Searching crystals of 5 elements for a given band gap

Which of these 17 crystals of 5 elements reaches a band gap of 1.855 eV, within 0.100 eV? Candidates are calculated singly with PBE in VASP 6.6.1. From earlier calculations, the candidates have the following values of mean nearest-neighbour distance.

```json
[
  {"candidate": "ScAlGaBN4 (Aem2)", "mean nearest-neighbour distance (Å)": 1.7540},
  {"candidate": "SrDyPbSbO6 (F-43m)", "mean nearest-neighbour distance (Å)": 2.2149},
  {"candidate": "KNa3Ta2Nb2O12 (P-4m2)", "mean nearest-neighbour distance (Å)": 2.1364},
  {"candidate": "ScZr2HfCu4Si8 (I4mm)", "mean nearest-neighbour distance (Å)": 2.5497},
  {"candidate": "Hf4SiGeSn2O16 (Pmmm)", "mean nearest-neighbour distance (Å)": 1.9596},
  {"candidate": "KHf2AlS5O (Amm2)", "mean nearest-neighbour distance (Å)": 2.3069},
  {"candidate": "ScInSiGeO7 (P1)", "mean nearest-neighbour distance (Å)": 1.7698},
  {"candidate": "V3MnFe4Co4Si4 (P-43m)", "mean nearest-neighbour distance (Å)": 2.4280},
  {"candidate": "SrZrSnPbO6 (Pm)", "mean nearest-neighbour distance (Å)": 2.1679},
  {"candidate": "Si6Ge4SnPbC4 (Pm)", "mean nearest-neighbour distance (Å)": 2.0802},
  {"candidate": "Mg2ZnCd3Se5S (P3m1)", "mean nearest-neighbour distance (Å)": 2.5809},
  {"candidate": "LaAlSnPbO6 (F-43m)", "mean nearest-neighbour distance (Å)": 2.1058},
  {"candidate": "Sr2Ti2Sb2OF2 (I4/mmm)", "mean nearest-neighbour distance (Å)": 2.4414},
  {"candidate": "AlGaIn2AsP3 (Pmm2)", "mean nearest-neighbour distance (Å)": 2.4592},
  {"candidate": "SiGeCSO (Cc)", "mean nearest-neighbour distance (Å)": 1.8201},
  {"candidate": "AlGaIn2Sb2As2 (P1)", "mean nearest-neighbour distance (Å)": 2.6029},
  {"candidate": "AlGaIn4AsP5 (Cm)", "mean nearest-neighbour distance (Å)": 2.4983}
]
```

Use the trend found earlier for crystals of 5 elements: a larger mean nearest-neighbour distance mostly means a smaller band gap.

The first candidate is SrDyPbSbO6, with a band gap of 0.000 eV. To bring the value up, we choose a smaller mean nearest-neighbour distance. ScInSiGeO7 has 1.7698 Å and gives 3.144 eV. By a straight line through the last two points, the target needs a mean nearest-neighbour distance near 1.9523 Å. Hf4SiGeSn2O16, with 1.9596 Å, is closest among the rest and yields 1.891 eV. This is the crystal sought, found after three runs.